The task was to set the pressure so that TiO2 (Pnma) had a density of 3.94 g/cm³, within 0.06 g/cm³. Calculations with r2SCAN in the unnamed plane-wave code answered it. The answer had to come from runs at 0, 5, 10 and 20 GPa. Those were the only settings allowed.

First we tried 10 GPa. That gave 4.30 g/cm³. So far the result was too high. It is known that pressure raises the density. That pointed to 0 GPa as the next setting. The run gave 3.90 g/cm³. The target was 3.94 g/cm³, and this result fell within the tolerance. The search ended. Interpolating between the runs, exactly 3.94 g/cm³ would have been reached at about 1.00 GPa.